We want a crystal with a density of states near the Fermi level of 0.547 states/eV per atom, to within 0.020 states/eV per atom, from a list of 9 crystals of space group P4/m. The calculations, with PBEsol in VASP 6.6.1, go one candidate at a time.

For each of the candidates, the mean nearest-neighbour distance is known from previous calculations:

| candidate | mean nearest-neighbour distance (Å) |
|---|---|
| MnFeMo4B4 | 2.12 |
| Sr2NbSnO6 | 2.13 |
| CaHfB4C4 | 1.72 |
| CaZrB4C4 | 1.73 |
| Al5Rh4Ru | 2.55 |
| Ti2Ga3 | 2.63 |
| CaTiB4C4 | 1.71 |
| LaYB4C4 | 1.77 |
| Ni4CuSn5 | 2.69 |

Earlier results for crystals of space group P4/m show that those with a larger mean nearest-neighbour distance mostly have a higher density of states near the Fermi level as well. This trend guides the choice among the candidates.

Starting with Al5Rh4Ru, we find a density of states near the Fermi level of 0.158 states/eV per atom. Too low, so we move to a larger mean nearest-neighbour distance. The choice is Ni4CuSn5, whose mean nearest-neighbour distance is 2.69 Å, and its result is 0.552 states/eV per atom. The target of 0.547 states/eV per atom has now been reached closely enough, and this crystal ends the search after two runs.